This study addressed the thickness of a film with (110) faces required for a density of states near the Fermi level of 0.680 states/eV per atom in WSi2 (I4/mmm), within 0.001 states/eV per atom. The density of states near the Fermi level was calculated with PBEsol using FLEUR MaX-R8.1. The crystal structures had been relaxed with LDA before these calculations. Only the settings 4.5, 6.8, 9 and 11.3 Å were available for the calculations.

The search began at 9 Å, which gave 0.466 states/eV per atom. The value so far was too low, so a second calculation was performed at 11.3 Å to determine the direction. This gave 0.458 states/eV per atom. Since the last change led away from the target, we reversed the direction to 6.8 Å and obtained 0.680 states/eV per atom. This met the target of 0.680 states/eV per atom within the tolerance, completing the search after three runs.